The aim is to find the biaxial strain in its plane at which the band gap of HfTiAs2Br2 (single layer) reaches 1.272 eV, within 0.010 eV. This is determined by a series of PBE calculations in FLEUR. Within this study, a crystal can be evaluated at 0, +1, +2 and +4 % only.

At +4 %, the initial calculation yields 1.493 eV. The initial calculation was made at an extreme setting and produced a value above the target. This leaves only settings on one side, and the search proceeds to +1 %, for which the result is 1.353 eV. A linear estimate from the last two runs places the target near -0.7 %. The closest setting available is 0 %, which yields 1.276 eV. The result lies within the tolerance, so the search is concluded.